**The transverse speed of sound of crystals that contain antimony: locating a chosen value**

One at a time, 9 crystals that contain antimony are calculated with PBEsol in VASP 6.6.1 until one shows a transverse speed of sound of 2.09 km/s, within 0.06 km/s.

Listed below is the volume per atom of each candidate, taken from earlier calculations.

| candidate | structure | volume per atom (Å³) |
|---|---|---|
| Ta2NbSbO10 | Pm | 16.517 |
| TaSbO4 | Pmn2_1 | 13.683 |
| Al4SbAs3 | P3m1 | 24.436 |
| Cs3BiSbBr9 | P3m1 | 37.403 |
| Ga4Sb2AsP | Cm | 24.708 |
| AlIn2Sb2As | P3m1 | 30.596 |
| Cd2Sb2O7 | Fd-3m | 12.513 |
| NbAl2SbO8 | Cm | 11.817 |
| ScPtSb | half-Heusler | 20.962 |

Earlier results for crystals that contain antimony show that those with a larger volume per atom mostly have a lower transverse speed of sound, which guides the choice among these candidates.

For ScPtSb, the first candidate, the result is 2.49 km/s. Too high a result calls for a larger volume per atom, and Al4SbAs3, with 24.436 Å³, gives 2.99 km/s. With Al4SbAs3, the result moved further from the target, against the guide, so the volume per atom alone does not settle the matter. The search goes on. With the result above the target, AlIn2Sb2As is chosen for its larger volume per atom of 30.596 Å³. It gives 2.14 km/s. So AlIn2Sb2As, with 2.14 km/s, is the crystal sought, found after three runs.